To find the pressure at which LiI (rock salt) has a change in volume per atom of -12.393 % (within 0.400 %), I ran r2SCAN calculations in VASP 6.6.1. Calculations can only be done at 1, 2, 3 and 4 GPa.

I started at 3 GPa, which gives -10.214 %.

Too high, and one result says nothing about the direction. The next run, at 4 GPa, gives -12.472 %.

With this result inside the tolerance, the search is complete after two runs.

The runs, interpolated, place exactly -12.393 % at around 3.97 GPa.